# Search over pressure for a wanted volume per atom in SnTeO4 (Cmmm)

Which pressure brings the volume per atom of SnTeO4 (Cmmm) to 13.13 Å³ within 0.07 Å³? PBEsol runs in VASP decide it. Runs are possible only at 0, 5, 10 and 15 GPa.

Run 1, at 0 GPa, gives 13.34 Å³. Pressure lowers the volume per atom. With the value too high, this points to 10 GPa, which gives 12.66 Å³.

A straight line through the last two results points to about 3.1 GPa. 5 GPa is the nearest setting and gives 12.98 Å³. No setting meets the target. The target of 13.13 Å³ lies between the results for 0 GPa and 5 GPa, but neither is within tolerance. Closest is 5 GPa, with 12.98 Å³. A straight line between the two results reaches the target at about 2.9 GPa.